To find which of 9 crystals with the zinc-blende structure reaches an effective electron mass of 0.071 mₑ (within 0.010 mₑ), I ran TPSS in VASP on one candidate after another.

From earlier calculations I already had the band gap of each candidate:

```
candidate  band gap (eV)
ZnSe               1.457
CdS                1.236
GaN                1.551
AlP                1.676
CdSe               0.706
InP                0.594
BN                 4.448
BAs                1.188
AlAs               1.540
```

Among crystals with the zinc-blende structure, a larger band gap has mostly gone with a larger effective electron mass in earlier results. I relied on that when picking candidates.

1. First I calculated GaN and got 0.138 mₑ.
2. This is too high, so a crystal with a smaller band gap is next: CdSe, with 0.706 eV. It gives 0.071 mₑ.

This is the one, and the search ends here.